Which of 13 sulfur-doped crystals has a change in volume per atom of 3.32 %, within 0.30 %? The change in volume per atom is calculated with SevenNet-0+D3(BJ) in SevenNet, one candidate at a time. Earlier calculations give the distance to the site's neighbours of each candidate:

| candidate | crystal structure | defect | mean distance to neighbours (Å) |
|---|---|---|---|
| KBe2BO3F2 | R32 | S-doped, cell of 36 atoms | 2.046 |
| InSe | R3m | S-doped, cell of 28 atoms | 2.537 |
| GaIn3TeSe3 | P3m1 | S-doped, cell of 32 atoms | 2.548 |
| SbSeI | Pnma | S-doped, cell of 24 atoms | 2.578 |
| HfSn3O8 | C2/m | S-doped, cell of 24 atoms | 2.367 |
| ZnGeN2 | R3m | S-doped, cell of 28 atoms | 2.320 |
| CsMgCl3 | P6_3/mmc | S-doped, cell of 30 atoms | 2.505 |
| BiSe | P-3m1 | S-doped, cell of 36 atoms | 2.767 |
| Si3N4 | P6_3/m | S-doped, cell of 28 atoms | 2.110 |
| Si3Ge3N8 | P-6 | S-doped, cell of 28 atoms | 2.211 |
| Ga3InTe4 | P3m1 | S-doped, cell of 32 atoms | 2.525 |
| HfSe2 | CdI2 type | S-doped, cell of 27 atoms | 2.536 |
| As2Te3 | R-3m | S-doped, cell of 35 atoms | 3.056 |

The choice draws on earlier results for sulfur-doped crystals: there, a larger distance to the site's neighbours usually comes with a smaller change in volume per atom. First calculated is S-doped HfSe2: -0.53 %. This is too low, so the next candidate has a smaller distance to the site's neighbours: S-doped Si3Ge3N8, at 2.211 Å. It gives 3.52 %. This crystal is the one sought, and the search ends.